Which of 8 crystals of four elements has a Debye temperature of 697 K, within 20 K? Candidates were calculated one at a time with PET-OMat-S in UPET 0.3.1. Each candidate's mean nearest-neighbour distance, known from previous calculations, is shown in the table below.

```
candidate    structure  mean nearest-neighbour distance (Å)
ZnGeAsP            R3m                                2.413
PtSn3Se7S           Cm                                2.586
TaNbWC3           Imm2                                2.200
Ti3Ta3SiGe2      P-62m                                2.604
VMoSi2C4          P3m1                                1.917
Ga2InSbN2        I-4m2                                2.184
Mg4SiGe3N8          P1                                1.891
ScAl2In3N6        P2/m                                2.191
```

For crystals of four elements, a larger mean nearest-neighbour distance had mostly gone with a lower Debye temperature in earlier results, and this was used to decide which candidate to try.

ScAl2In3N6 came first and gave a Debye temperature of 595 K. Since the value fell short of the target, VMoSi2C4, with its smaller mean nearest-neighbour distance of 1.917 Å, was taken next, giving 632 K. This was too low, so a crystal with a smaller mean nearest-neighbour distance came next: Mg4SiGe3N8, whose mean nearest-neighbour distance was 1.891 Å. It gave 688 K. That result was within the tolerance, and the search among the crystals ended with this one.